### Reaching a set volume per atom in SrO (rock salt) by adjusting the share of Sr replaced by Ca

For SrO (rock salt), the share of Sr replaced by Ca is varied until the volume per atom reaches 13.662 Å³ within 0.200 Å³. Each run is an r2SCAN+D4 calculation in the unnamed plane-wave code. Results are available for 0, 25, 50, 75 and 100 %, and nowhere in between.

At 0 %, the starting run gives 17.059 Å³. Starting from an end of the range produced a value that was too high, so all remaining candidates lie on one side. Next in line is 50 %, with a result of 15.488 Å³. The change went the right way and fell short, so the search continues to 75 %, where the result is 14.621 Å³. Still short of the target, though in the right direction. Going on to 100 % gives 13.686 Å³. That result is close enough to 13.662 Å³, and the search stops after four runs.